Control of the lattice parameter c of CuAg2Sn (Pmn2_1) by the pressure

For CuAg2Sn (Pmn2_1), the pressure is sought at which the lattice parameter c comes to 5.7312 Å within 0.0100 Å. The runs use PBEsol in VASP. Calculations are available only at the following settings: 0, 4, 8 and 12 GPa.

The search begins at 0 GPa, with a result of 5.8227 Å. The result is too high, and because pressure usually shortens the lattice parameters, the next setting is 8 GPa. It yields 5.6996 Å.

The runs at 0 GPa and 8 GPa lie on either side of the target. At 4 GPa, in between, the value is 5.7551 Å. Between the adjacent settings 4 GPa and 8 GPa the result passes through 5.7312 Å, but neither setting gives a value within the tolerance. The best available choice is 4 GPa, at 5.7551 Å. The target would be reached at about 5.7 GPa on a straight line between the two results.